## Li2NbOsS6 (R-3): volume per atom against pressure

The task is to determine the pressure that brings the volume per atom of Li2NbOsS6 (R-3) to 16.205 Å³, allowing a deviation of 0.080 Å³. Each run is a PBEsol calculation in GPAW. Consider only 0, 2, 4, 6 and 8 GPa, since runs at any other setting are not possible here.

A first calculation at 0 GPa gives 17.150 Å³. The value so far is too high. Since pressure lowers the volume per atom, the next setting is 4 GPa. It gives 16.245 Å³. Result: 4 GPa, with 16.245 Å³, which is within tolerance of the target 16.205 Å³.